Task: find which of 15 crystals that contain iron has a net spin moment per atom of 0.48 μB, within 0.06 μB. Net spin moment per atom is calculated one candidate at a time with TPSS in VASP 6.6.1. Geometries come from an earlier relaxation with PBEsol.

The table lists the density of states near the Fermi level of every candidate, taken from earlier calculations.

| candidate | structure | DOS within 0.2 eV of the Fermi level (states/eV per atom) |
|---|---|---|
| FeCo3Ni3Pt | P-4m2 | 1.043 |
| SrZrFe2O6 | P4/mmm | 0.531 |
| MnFe2Ni2Pt3 | Pmmm | 0.759 |
| FeCo | R-3m | 0.962 |
| Fe3RuSn4 | R3 | 0.758 |
| ZrFeH2 | Cmmm | 0.587 |
| Fe2Ni2CuPt3 | Pmmm | 0.798 |
| Fe3PdN | Pm-3m | 0.757 |
| LaFeO3 | cubic perovskite | 0.502 |
| LaFeO3 | Imma | 0.513 |
| FeCoNiPd | Pmmm | 0.530 |
| MnFeNi3Pd3 | P-4m2 | 0.652 |
| FePd3 | Cu3Au type | 0.833 |
| Fe2CoNi | Pmmm | 0.934 |
| Fe2Ni2Pt3Ir | Pmmm | 0.737 |

For crystals that contain iron, earlier results link a higher density of states near the Fermi level to a larger net spin moment per atom in most cases. This trend guides which candidate comes next. Fe2Ni2Pt3Ir is calculated first and gives 1.22 μB. The result is above target. Next is LaFeO3 (cubic perovskite), with a lower density of states near the Fermi level of 0.502 states/eV per atom, giving 0.52 μB. The target is met within the tolerance, and this crystal ends the search.